### Crystals with the fluorite structure screened for a given lattice parameter a

Among 14 crystals with the fluorite structure, we looked for a crystal with a lattice parameter a of 5.14 Å, within 0.10 Å. Each candidate was calculated separately with CHGNet 0.3.0 in the chgnet package. For all candidates, the mean atomic mass was available in advance, as listed in the following table.

| candidate | mean atomic mass (u) |
|---|---|
| CaCl2 | 37.0 |
| BaF2 | 58.4 |
| LuH2 | 59.0 |
| TiH2 | 16.6 |
| SrCl2 | 52.8 |
| CoSi2 | 38.4 |
| HgF2 | 79.5 |
| SrF2 | 41.9 |
| CaBr2 | 66.6 |
| VH2 | 17.7 |
| IrSn2 | 143.2 |
| CaF2 | 26.0 |
| SiO2 | 20.0 |
| TiF2 | 28.6 |

Previous results for crystals with the fluorite structure pointed to a larger lattice parameter a in those with a higher mean atomic mass, and this served as the guide for the search.

The search began with SrF2. Its lattice parameter a was calculated as 5.86 Å. The result was above the target, and we moved to a lower mean atomic mass with TiH2 (16.6 u), which gave 4.42 Å. The last two results, joined by a straight line, suggested a mean atomic mass of about 29.2 u. The next run was therefore for TiF2, at 28.6 u, and gave 5.19 Å. This was the crystal in question, found after three runs.